In this example we wanted to know at which share of P replaced by As the lattice parameter a of InP (zinc blende) reached 5.950 Å, within 0.010 Å. We answered this with PET-OMat-S+D3(BJ) calculations in UPET. We restricted ourselves to 0, 25, 50, 75 and 100 %, because no calculations could be carried out at any other setting.

As a starting point we chose 0 %. The result was 5.892 Å.

We had started at one end of the range, and the result there was already too low. Because no setting lay further out on that side, the search could only continue in the other direction. The next run used 25 % and returned 5.948 Å. This met the target of 5.950 Å within the tolerance, so we stopped.